## The shear modulus of SiGe (wurtzite) as a function of share of Si replaced by Sn

The aim is to find the share of Si replaced by Sn that brings the shear modulus of SiGe (wurtzite) to 33.18 GPa, within 1.00 GPa. Each run is a PET-OMAD-S calculation in UPET 0.3.1. For reference, the available settings are 0, 33.3, 50, 83.3 and 100 %, and no others.

At 83.3 %, the first calculation yields 26.19 GPa.

Since the result is too low and the direction is not yet known, the next run is at 50 %. It yields 32.91 GPa. With this, the target of 33.18 GPa is reached within the tolerance, and no further runs are needed.